Which of 13 crystals that contain niobium has a formation energy of -0.99 eV/atom, within 0.10 eV/atom? Each candidate is calculated in turn. The calculations use MACE-MPA-0 in MACE 0.3.16. The mean nearest-neighbour distance of every candidate is known from earlier calculations. It is listed below.

| candidate | mean nearest-neighbour distance (Å) |
|---|---|
| Ta2NbSiC2 (I4mm) | 2.26 |
| NbMnN (I-4m2) | 2.09 |
| TaNbMnCr3 (R3m) | 2.58 |
| Nb6WC2N5 (P3m1) | 2.22 |
| NbWSiC (R3m) | 2.28 |
| ScNb2 (P6_3/mmc) | 2.82 |
| TaNb2Sb (Ama2) | 2.73 |
| TaNbAsP (P3m1) | 2.55 |
| SrNbRu2Si2 (P4mm) | 2.59 |
| Ba4Hf3NbO12 (Im-3m) | 2.26 |
| ErNbO4 (Cmmm) | 2.05 |
| NbW (CsCl type) | 2.81 |
| NbMo3C2N2 (P3m1) | 2.18 |

Earlier results for crystals that contain niobium show a trend. Those with a larger mean nearest-neighbour distance mostly have a higher formation energy. This guides the choice. The rule applies only to crystals that contain niobium.

The search starts with NbW. The result is -0.04 eV/atom. Too high. The next pick is TaNbMnCr3, whose mean nearest-neighbour distance is smaller, at 2.58 Å. The result is -0.12 eV/atom. The result is too high. Next comes NbWSiC, with a smaller mean nearest-neighbour distance of 2.28 Å. Its value is -0.20 eV/atom. That is too high. The next candidate has a smaller mean nearest-neighbour distance. It is NbMnN, with a mean nearest-neighbour distance of 2.09 Å. It gives -0.49 eV/atom. This lies above the target. The search moves to a smaller mean nearest-neighbour distance. The candidate is ErNbO4 (2.05 Å), and it gives -3.18 eV/atom. The search ends without a match. The results so far and the search rule put the wanted mean nearest-neighbour distance between 2.05 Å and 2.09 Å. No untried candidate falls in that range. The closest result came from NbMnN, at -0.49 eV/atom. The search took five runs.